To find the thickness of a film with (11-20) faces at which the surface energy of ZrSiC2 (R3m) comes to 1.322 J/m² (within 0.020 J/m²), I did a series of PBE calculations with Quantum ESPRESSO. For the setting itself, the options are limited to 5, 6.6, 8.3 and 9.9 Å.

I started at 8.3 Å, which gave 1.265 J/m². It came out too low. To find out which way to go, I ran 9.9 Å as well and got 1.152 J/m². On the other side, at 6.6 Å, the result was 1.327 J/m², after the last step had gone the wrong way. Since that falls inside the tolerance, no further runs were needed. In total it took three runs.

For reference, here are all of these runs in a table, in the order they were done.

```
thickness (Å)  surface energy (J/m²)
8.3                            1.265
9.9                            1.152
6.6                            1.327
```